The volume per atom of Al2O3 (R-3c) as a function of share of Al replaced by Y

We search for the share of Al replaced by Y that brings the volume per atom of Al2O3 (R-3c) to 8.706 Å³ within 0.300 Å³, using MACE-MPA-0 in MACE 0.3.16. Runs are available at 0, 25, 50, 75 and 100 % and at no other setting.

At 75 %, the first calculation yields 13.014 Å³.
Too high so far. Lacking a direction from a single run, we calculate at 25 % and obtain 9.894 Å³.
A straight line through the last two runs reaches the target at about 6 %. The nearest available setting, 0 %, gives 8.737 Å³.
The result lies within the tolerance, which ends the search after three runs.